The biaxial strain in the (001) plane at which the density of AlCo2CuO4 (C2/m) reaches 5.814 g/cm³, within 0.008 g/cm³, was determined by calculations with PBEsol in VASP. The settings at which runs are possible are limited to -1.5, -0.75, 0, +0.75 and +1.5 %.

The first run, at 0 %, gave 5.732 g/cm³.

The run so far gave a value that is too low, and stretching a crystal usually lowers its density. This points towards −0.75 %, which was run next and gave 5.774 g/cm³.

A straight line through the last two results gives about −1.46 % for the target. The nearest available setting is −1.5 %, which gave 5.817 g/cm³.

This agrees with the target of 5.814 g/cm³ within the tolerance. In total, three runs were made.